This search looks among 9 sheets that contain nitrogen for one whose band gap equals 2.0 eV, within 0.1 eV. Candidates are calculated one after the other with PBEsol in VASP 6.6.1.

For each candidate, the mean nearest-neighbour distance is already known from previous calculations and is listed below.

```
candidate  mean nearest-neighbour distance (Å)
NbInBr2N2                                 2.26
Sc4NCl4O                                  2.35
Al3BN4                                    1.62
B6P5N                                     1.70
B3PN2                                     1.54
Lu2CIBrN                                  2.14
BiSbN2F2                                  2.08
Ga3As2N                                   2.01
B2AsN                                     1.60
```

Earlier results for sheets that contain nitrogen show that those with a larger mean nearest-neighbour distance mostly have a smaller band gap. The next candidate is chosen with this in mind.

1. The first crystal to be calculated is Lu2CIBrN, and the result is 0.0 eV.
2. To bring the value up, the next candidate should have a smaller mean nearest-neighbour distance. The choice is B3PN2, at 1.54 Å, which gives 2.0 eV.

The search is complete after two runs, because this crystal matches the target within the tolerance.